# Density of In2SbF (P-6m2) as a function of pressure

We determine, with rev-vdW-DF2 in VASP, the pressure at which In2SbF (P-6m2) attains a density of 6.655 g/cm³ to within 0.040 g/cm³. Calculations are available only at 0, 1, 2 and 4 GPa.

A first calculation at 0 GPa yields 6.208 g/cm³.

The result so far is too low. Given that pressure raises the density, 2 GPa is run next and yields 6.640 g/cm³. The result lies within tolerance, so the search stops after two runs.